Progress on finding the strain along a shortest lattice vector under uniaxial stress that gives GeSnSe2S2 (single layer) the wanted band gap

Using HSE06@PBE in GPAW, we searched for the strain along a shortest lattice vector under uniaxial stress that brings the band gap of GeSnSe2S2 (single layer) to 0.96 eV, with a tolerance of 0.01 eV. Structural relaxation had already been carried out with r2SCAN before these values were calculated. Only the settings -2, -1, 0, +1 and +2 % were available for runs, and no values between them have been computed.

We began at 0 % and obtained 0.91 eV. The result lay too low. To learn which way to move, we ran a second calculation at +1 %, giving 0.94 eV. From a linear estimate based on the last two runs we expected the target at about +1.7 %, so we ran at +2 %, the closest setting available, and obtained 0.96 eV. The result matches the target of 0.96 eV within the tolerance, and with three runs made the search was finished.